### Finding a target volume per atom among crystals that contain magnesium

Calculations in VASP 6.6.1 with PBE give the volume per atom of one candidate at a time. The search covers 15 crystals that contain magnesium. The target is 20.52 Å³, within 0.90 Å³.

Known beforehand is the mean atomic mass of each candidate:

| candidate | mean atomic mass (u) |
|---|---|
| MgZn5Se3S3 (P3m1) | 57 |
| Y4MgZnSe8 (F-43m) | 77 |
| Mg9ZnCd2O12 (C2/m) | 29 |
| Mg4ZnHg3Te6Se2 (Cm) | 105 |
| MgHgTe2 (P3m1) | 120 |
| MgGa6Co6 (P6/mmm) | 61 |
| RbNa3Mg4F12 (Im-3m) | 24 |
| Mg2InAu (Pmm2) | 90 |
| CsMgF3 (cubic perovskite) | 43 |
| Mg13Al4Ni12 (I-43m) | 39 |
| Mg2SiGeO6 (Cc) | 25 |
| CaMgO2 (Imma) | 24 |
| MgCu3SeS3 (Pm) | 49 |
| CaMgH4 (P2_1/m) | 11 |
| Mg2TiMnO6 (P4/mmm) | 25 |

A rule from earlier results applies to crystals that contain magnesium. Those with a higher mean atomic mass mostly have a larger volume per atom. So the mean atomic mass guides the choice.

Candidate one is Mg2SiGeO6. Its calculated volume per atom is 11.73 Å³.

Too low. We move to a higher mean atomic mass and pick MgGa6Co6 (61 u). The result is 13.43 Å³.

Below target, so the search turns to a higher mean atomic mass. Mg2InAu has 90 u and gives 21.13 Å³.

That is close enough to 20.52 Å³. The search ends after three runs.